A search of crystals with the wurtzite structure that contain nitrogen for a chosen lattice parameter c

This entry searches 8 crystals with the wurtzite structure that contain nitrogen for one whose lattice parameter c is 6.0570 Å to within 0.0400 Å. Candidates are calculated one after another with PET-MAD-S 1.6, using UPET 0.3.1. Already known for all of them, the mean atomic mass is shown in the following table.

| candidate | mean atomic mass (u) |
|---|---|
| VN | 32 |
| InN | 64 |
| NbN | 53 |
| TaN | 97 |
| WN | 99 |
| AlN | 20 |
| GaN | 42 |
| BN | 12 |

Within crystals with the wurtzite structure that contain nitrogen, previous results suggest that a higher mean atomic mass usually comes with a larger lattice parameter c, so the mean atomic mass serves as a guide.

1. The first candidate is BN, with a calculated lattice parameter c of 4.2091 Å.
2. That is too low, so a crystal with a higher mean atomic mass is chosen next: WN, whose mean atomic mass is 99 u. It gives 6.2679 Å.
3. A linear estimate through the previous two points places the target at a mean atomic mass near 90 u. Of the untried candidates, TaN with 97 u lies closest and comes out at 6.0784 Å.

The result lies within the allowed deviation from the target, and this crystal ends the search.